The minimum direct gap of crystals of space group P3m1: a search for a given value

To find a crystal among 10 crystals of space group P3m1 with a minimum direct gap of 2.0 eV, within 0.1 eV, the candidates were calculated one by one with SCAN, using GPAW.

For all candidates, the mean atomic mass had already been established. It is listed below.

```
candidate,mean atomic mass (u)
ScBN2,20.95
Al3AsP2,36.30
Ca2Zn2SeS3,48.26
Al2AsP,39.96
Ga2AsP,61.34
In2AsP,83.88
ZnCdTe2,108.25
B2AsP,31.88
Cd2TeS,96.12
ZnCdSe2,83.93
```

Earlier results for crystals of space group P3m1 showed that those with a higher mean atomic mass mostly had a smaller minimum direct gap, and this guided the choice of candidates. Starting with Ga2AsP, the minimum direct gap was found to be 1.2 eV. As the result lay below the target, Al3AsP2 was taken next for its lower mean atomic mass of 36.30 u, and it gave 2.9 eV. A straight line through the last two results gave about 49.56 u for the mean atomic mass at the target. The candidate left closest to this was Ca2Zn2SeS3, at 48.26 u, and it gave 2.0 eV. With this result the crystal being looked for had been found, after three runs.